# Finding the share of Se replaced by S that sets the lattice parameter b of TiCrSe3 (single layer)

Which share of Se replaced by S gives TiCrSe3 (single layer) a lattice parameter b of 6.0218 Å, within 0.0200 Å? Runs with PBE in VASP 6.6.1 are used to find it. Runs are available only at 0, 16.7, 66.7, 83.3 and 100 %.

Starting at 16.7 %, the calculation gives 6.2210 Å. This lies above the target. A single run cannot show the trend, so the next run is at 0 %. The result is 6.2318 Å. The direction was wrong. At 83.3 %, on the other side, the result is 6.0204 Å. No further runs are needed. The tolerance is met.